**Finding the biaxial strain in the (001) plane that gives Y2Sc2InN5 (I4/mmm) the right density**

At what biaxial strain in the (001) plane does Y2Sc2InN5 (I4/mmm) arrive at a density of 6.091 g/cm³, give or take 0.010 g/cm³? The search below answers this with PET-OMAD-S calculations in UPET 0.3.1. Because runs can only be performed at -2.4, -1.6, -0.8 and 0 %, the question comes down to choosing among these settings.

The first run, at 0 %, gives 5.880 g/cm³.

So far the result is too low. Physics offers a guide here: stretching a crystal usually lowers its density. Following that hint, the next run uses -1.6 % and yields 6.014 g/cm³.

On a linear estimate, the target lies at about -2.52 %. The nearest setting that can be used is -2.4 %, and it gives 6.085 g/cm³.

That is within the tolerance, so the search ends there, after three runs.